Calculations with r2SCAN in the unnamed plane-wave code are used to identify which of 17 crystals that contain magnesium reaches a maximum zone-centre phonon frequency without LO shift of 251.75 cm⁻¹, within 20.00 cm⁻¹. The candidates are treated one at a time. Each candidate's volume per atom is known from earlier work of this kind and is shown in the following table.

```
candidate      structure  volume per atom (Å³)
Mg2BeCd2Te5          R3m                  32.1
Mg2Zn2TeS3          P3m1                  23.4
MgO          zinc blende                  11.9
MgGeSbN             P3m1                  20.7
MgBe2N2            P-3m1                   7.6
MgZnCdTe3           P3m1                  32.5
MgGeN2              P3m1                  11.9
Li2MgZrO4          I-4m2                   9.9
MgZn3S4             P3m1                  20.3
Mg2SiSnO6             R3                   9.9
Mg2Bi             P6/mmm                  25.9
MgCu2        cubic Laves                  14.0
MgTiF6               R-3                  14.1
Mg2Zn2CdTe5        I-4m2                  31.9
Mg2Cd2TeS3           R3m                  26.2
Mg2SiGeSe6            R3                  21.9
MgFeF4              Cmmm                  11.5
```

Previous results for crystals that contain magnesium reveal that the volume per atom and the maximum zone-centre phonon frequency without LO shift tend to move in opposite directions, those with a larger volume per atom mostly having a lower maximum zone-centre phonon frequency without LO shift. This helps to narrow the search.

For Mg2SiGeSe6, the first crystal examined, the result is 336.26 cm⁻¹. Since the value is too high, the next candidate should have a larger volume per atom. Mg2Bi, with 25.9 Å³, gives 252.07 cm⁻¹. This is the crystal the search was meant to find, and it took two runs to reach it.